**Matching a chosen bulk modulus within crystals of the WC type**

Of 11 crystals of the WC type, one is sought whose bulk modulus is 361 GPa, within 6 GPa. Runs use PBEsol in the unnamed code, one candidate after another. From earlier calculations, the candidates have the following values of mean nearest-neighbour distance.

```
candidate  mean nearest-neighbour distance (Å)
TaP                                     2.5181
CoRh                                    2.5638
CuIr                                    2.6275
NbC                                     2.2579
RuW                                     2.7241
VN                                      2.0412
CuRh                                    2.6089
GaP                                     2.5768
TaN                                     2.2159
WP                                      2.4464
NbN                                     2.2161
```

Earlier results suggest a rule for crystals of the WC type. Those with a larger mean nearest-neighbour distance mostly show a lower bulk modulus, and the next candidate is picked accordingly.

1. CuIr is calculated first and gives 267 GPa.
2. Below the target, so the search moves to a smaller mean nearest-neighbour distance. WP, with 2.4464 Å, gives 259 GPa.
3. The result for WP moved away from the target, against the rule of thumb. So mean nearest-neighbour distance is not all that counts. The search continues. Since the value is too low, TaN is chosen for its smaller mean nearest-neighbour distance of 2.2159 Å. Its result is 364 GPa.

This is the crystal in question, and the search ends.